# Which strain along [0001] under uniaxial stress gives Ga2SbAs (R3m) the wanted volume per atom

For Ga2SbAs (R3m), the strain along [0001] under uniaxial stress is varied until the volume per atom comes within 0.010 Å³ of 25.395 Å³. All runs use PBEsol in VASP. Only -1.5, -1, -0.5 and 0 % can be used as settings.

At 0 %, the first result is 25.616 Å³. The last result was too high. The choice of the next setting follows from the fact that stretching a crystal usually gives it more volume. That setting is −1 %. It yields 25.466 Å³. A straight line through the last two runs reaches the target at about −1.47 %. The nearest available setting is −1.5 %. It gives 25.393 Å³. The search ends here, after three runs. The result is within the tolerance.